**Searching crystals of space group P6/mmm for a chosen density**

We look for a crystal among 15 crystals of space group P6/mmm with a density of 8.8 g/cm³, to within 0.4 g/cm³. Each candidate is calculated separately, using r2SCAN in VASP 6.6.1.

For every candidate, the mean atomic mass is known beforehand and given below.

| candidate | mean atomic mass (u) |
|---|---|
| ZrCo6Ge6 | 68 |
| WTeO6 | 51 |
| Mg2Bi | 86 |
| LaRu2 | 114 |
| CrB2 | 25 |
| Ti | 48 |
| CaLi5 | 12 |
| PtGe2 | 113 |
| LaGa2Pt3 | 144 |
| MoB2 | 39 |
| LuOs3B2 | 128 |
| WB2 | 68 |
| Ag2Hg | 139 |
| YP2 | 50 |
| YSc3B8 | 26 |

In earlier results for crystals of space group P6/mmm, the density has mostly been higher where the mean atomic mass is higher, so the mean atomic mass serves as a guide for picking candidates.

The search begins with LuOs3B2, whose density is 16.1 g/cm³.

The target lies below this result, so the search continues with WTeO6, which has a lower mean atomic mass of 51 u. It yields 5.8 g/cm³.

The result is below the target. We move to a crystal with a higher mean atomic mass, ZrCo6Ge6 at 68 u, and obtain 8.7 g/cm³.

That settles it after three runs: this crystal is the one we were looking for.